# Which pressure gives SrCaHf2O6 (P4/mmm) the wanted lattice parameter a

The task is to find the pressure that gives SrCaHf2O6 (P4/mmm) a lattice parameter a of 5.7351 Å within 0.0040 Å. Each run is a PET-MAD-S 1.6 calculation in UPET. We can run the calculations at 0, 2, 4, 6 and 8 GPa and at no other setting.

The first run is at 4 GPa and gives 5.7529 Å. So far the value is too high. The next setting follows from the fact that pressure usually shortens the lattice parameters, which points to 8 GPa. Its result is 5.7142 Å. Linearly, the last two runs point to about 5.8 GPa. The nearest setting is 6 GPa, and the calculation there gives 5.7332 Å. With this result inside the tolerance, the search is complete after three runs.